Using GPAW with HSE06@PBE, several runs were made to find the strain along [100] under uniaxial stress at which Si3SnO8 (Cmmm) has a band gap of 5.326 eV, allowing a difference of 0.010 eV. A separate method, PBEsol, was used to relax the crystal structures before these calculations were made. Only a fixed set of settings is available for the runs, namely -1.2, 0, +1.2 and +2.4 %.

The value at 0 %, the first setting tried, is 5.390 eV. This is too high, and one run alone does not show which way to go, so a second run is made at +2.4 %. It gives 5.250 eV.

Drawing a straight line through the last two results puts the target at about +1.1 %. The closest available setting is +1.2 %, and there the value is 5.322 eV. This result is close enough to the target of 5.326 eV, and the search stops after three runs.